Using UPET with PET-OMAD-S+D3(BJ), we search for the biaxial strain in the (100) plane that brings the mean nearest-neighbour distance of W4Te3Se5 (Cm) to 2.572 Å within 0.001 Å. Calculations are available only at -0.8, 0, +0.8 and +1.6 %.

A first calculation at −0.8 % yields 2.558 Å.

Because stretching a crystal usually moves its atoms apart, a value that is too low points to +0.8 %. It gives 2.566 Å.

Linear estimation puts the target at about +2.00 %. The nearest setting available is +1.6 %, giving 2.571 Å.

The target is reached at +1.6 %, with 2.571 Å.